The density of AgBiO3 (R-3) as a function of strain along [0001] under uniaxial stress

We searched for the strain along [0001] under uniaxial stress that brought the density of AgBiO3 (R-3) to 7.75 g/cm³, to within 0.01 g/cm³, using PET-OMat-S calculations in UPET 0.3.1. Only a fixed set of settings was available for the simulations: 0, +1.2, +2.4 and +3.6 %.

A first calculation at +3.6 % yielded 7.69 g/cm³. The value so far was too low. Since stretching a crystal usually lowers its density, the next run used +2.4 %, which gave 7.75 g/cm³. The run at +2.4 % gave 7.75 g/cm³, close enough to 7.75 g/cm³, and the search ended after two runs.